Aim: a crystal among 9 crystals that contain caesium with a volume per atom of 33.967 Å³, within 0.800 Å³. Method: PBEsol in the unnamed plane-wave code, one candidate at a time.

The mean atomic mass is already known for each candidate:

| candidate | structure | mean atomic mass (u) |
|---|---|---|
| Cs4ZrHfIBr11 | Cm | 100.40 |
| CsPH2O4 | P2_1/m | 28.74 |
| Cs2InAgBr3Cl3 | Cmmm | 83.46 |
| CsKOs4O12 | I-4m2 | 62.50 |
| Cs2SeBr6 | Fm-3m | 91.58 |
| Cs2NF | Imm2 | 74.71 |
| Cs2YAgBr6 | Fm-3m | 94.20 |
| Cs2LiGaH6 | P-3m1 | 34.85 |
| Cs4Sn4BrCl11 | Pm | 73.82 |

For crystals that contain caesium, earlier results show the mean atomic mass and the volume per atom mostly rising together: a higher mean atomic mass, a larger volume per atom. I choose the candidates with this in mind.

For the first candidate, Cs4ZrHfIBr11, the result is 35.730 Å³.

With the result above the target, I go to a lower mean atomic mass and calculate Cs2YAgBr6 (94.20 u). It gives 34.128 Å³.

This crystal is the one I was looking for, so the search ends here.